**Screening crystals of space group I2_12_12_1 that contain phosphorus for a target mean nearest-neighbour distance**

Which of 8 crystals of space group I2_12_12_1 that contain phosphorus reaches a mean nearest-neighbour distance of 2.365 Å, within 0.006 Å? We compute candidates one by one using PBEsol in Quantum ESPRESSO 7.5.

Each candidate comes with a known mean atomic mass, as follows:

| candidate | mean atomic mass (u) |
|---|---|
| GaCuPCl | 49.9 |
| ZnGeAsP | 61.0 |
| Ga3CuAsPTe2 | 79.2 |
| InCuPCl | 61.2 |
| CdSiAsP | 61.6 |
| AlBPN | 20.7 |
| MgSiAsP | 39.6 |
| GaInAsP | 72.6 |

Within crystals of space group I2_12_12_1 that contain phosphorus, earlier results show that a higher mean atomic mass mostly means a larger mean nearest-neighbour distance. The search relies on this rule for these crystals only. First candidate: AlBPN. Its mean nearest-neighbour distance comes out at 1.802 Å. Too low. We pick GaInAsP with a higher mean atomic mass of 72.6 u and obtain 2.443 Å. The linear estimate from the last two results points to a mean atomic mass near 66.3 u. The closest remaining candidate is CdSiAsP, at 61.6 u. Result: 2.362 Å. That settles it. This crystal is the one sought, found after three runs.